The task: find the biaxial strain in the (100) plane at which Tl5Te3 (I4/mcm) has a density of 9.28 g/cm³, within 0.02 g/cm³. We calculate with PBEsol in VASP 6.6.1. We treat the settings as a discrete list: -2, -1, 0, +1 and +2 %. A run at any value outside this list is not possible.

Our first setting is 0 %. It gives 9.51 g/cm³. The last value is too high, and stretching a crystal usually lowers its density. So we step to +1 %, where the calculation returns 9.40 g/cm³. We fit a straight line to the last two runs and read off about +2.1 %. The run at +2 %, nearest to that, gives 9.29 g/cm³. That value lies close enough to the target, 9.28 g/cm³, and we stop after three runs.